The search covers 8 crystals of two elements. Target: a bulk modulus of 221 GPa, within 7 GPa. Each run is one PET-OMat-S calculation in UPET for one candidate.

We already know the volume per atom of every candidate from earlier calculations. Here they are.

```
candidate  structure  volume per atom (Å³)
Al3Rh          P-6m2                  15.5
GeS              R3m                  21.1
GaAs        wurtzite                  23.8
In2Co3          R-3m                  15.5
MoN         P6_3/mmc                  10.1
Ru2O3           R-3c                  10.7
CdAu5          F-43m                  19.7
SnSe2          I-42d                  34.6
```

Earlier results for crystals of two elements give a useful rule. A larger volume per atom mostly comes with a lower bulk modulus. So the volume per atom guides the choice. The first candidate is CdAu5. Its bulk modulus comes out at 109 GPa. The result is below the target. Next: a crystal with a smaller volume per atom, namely Ru2O3 (10.7 Å³). Result: 218 GPa. That matches the target. The search stops here.